We look for a crystal among 8 crystals of space group I4/mmm whose Debye temperature is 178 K, to within 20 K. Each candidate is calculated separately with SevenNet-l3i5, using SevenNet. Each candidate is listed below with its mean atomic mass, which is known in advance.

<table>
<tr><th>candidate</th><th>mean atomic mass (u)</th></tr>
<tr><td>BaRuBi2</td><td>164</td></tr>
<tr><td>Sc2GaN3</td><td>34</td></tr>
<tr><td>SnPb4Se5</td><td>134</td></tr>
<tr><td>LiTlAg2</td><td>107</td></tr>
<tr><td>Al2Cl5F</td><td>31</td></tr>
<tr><td>K2Na2I2O</td><td>56</td></tr>
<tr><td>HfTi2C3</td><td>52</td></tr>
<tr><td>Sr2SiO4</td><td>38</td></tr>
</table>

Previous results for crystals of space group I4/mmm suggest a rule we can use here: a higher mean atomic mass mostly comes with a lower Debye temperature. We pick candidates accordingly. The first candidate is BaRuBi2. Its Debye temperature comes out as 142 K. The result is below the target. We therefore choose a candidate with a lower mean atomic mass, namely SnPb4Se5 (134 u), and obtain 181 K. The search is complete: this is the crystal we were after, found after two runs.